Searching among crystals of three elements for a given effective hole mass

Calculations with rev-vdW-DF2, carried out in CP2K 2026.2 for one candidate after another, are used to find which of 15 crystals of three elements has an effective hole mass of 2.0 mₑ within 0.1 mₑ. The table that follows lists the band gap of each candidate, taken from earlier calculations.

| candidate | structure | band gap (eV) |
|---|---|---|
| Hf2Se3S | P-3m1 | 0.506 |
| GeBi2Te4 | R3m | 0.349 |
| Pt2SnS6 | P-31m | 0.945 |
| InBN2 | R3m | 0.333 |
| WSeS | Pm | 0.938 |
| PbBrCl | Cmmm | 2.678 |
| Hf2GeN4 | R3m | 0.415 |
| LuGaO3 | R3m | 1.176 |
| CdZnS2 | P-4m2 | 1.210 |
| Zn3CdTe4 | P-43m | 0.830 |
| RbLi3I4 | Pm-3m | 3.164 |
| Li2SiO3 | Cmc2_1 | 5.125 |
| Ge8Se7S | Pm | 0.765 |
| WMoSe4 | P-6m2 | 0.892 |
| CsBiF4 | R-3m | 4.609 |

Among crystals of three elements, a larger band gap has mostly gone together with a larger effective hole mass in earlier results, and the search makes use of this.

The first candidate is RbLi3I4, whose effective hole mass comes out at 0.7 mₑ.

Below the target as it is, this result calls for a crystal with a larger band gap. The choice falls on Li2SiO3, with 5.125 eV, which gives 2.5 mₑ.

The linear estimate from the last two results is a band gap of about 4.580 eV. Closest to this among those left is CsBiF4 at 4.609 eV, giving 2.0 mₑ.

This crystal is the one sought, and the search ends after three runs.